# A step-by-step search among crystals of four elements for a target band gap

The target is a band gap of 0.83 eV, with a tolerance of 0.07 eV. There are 10 crystals of four elements to choose from. We calculate them one at a time, with sX-LDA in VASP 6.6.1. All structures had been relaxed in advance. That relaxation used r2SCAN, a different method.

Here are the candidates with their mean atomic mass. These values are known in advance.

```
candidate    structure  mean atomic mass (u)
Cd3TeSeS          Imm2                    96
AlGa2In2Sb5      I-4m2                   100
SiSnPb2P4          I-4                    86
Ba2Sr2P2O       I4/mmm                    75
CoPt2W2Si4        P3m1                   103
LaCdPO            R-3m                    75
LaZnPO            R-3m                    63
Al3SbAsP          Imm2                    51
Zn2GeSnAs4         I-4                    78
BeCu2SnSe4        Ama2                    71
```

Earlier work on crystals of four elements gives us a hint. If the mean atomic mass is higher, the band gap is mostly smaller. We follow this hint when choosing. Let us begin with AlGa2In2Sb5. Its band gap is 0.33 eV. The target is higher than this. We move to a crystal with a lower mean atomic mass. That is SiSnPb2P4, at 86 u. The result is 0.17 eV. The result for SiSnPb2P4 is a surprise. It lies further from the target, although the mean atomic mass suggested otherwise. The mean atomic mass is not the only factor. The search continues. As the result is too low, the search moves to a lower mean atomic mass, choosing Ba2Sr2P2O (75 u). This gives 0.87 eV. This is the crystal we were looking for. The search stops here.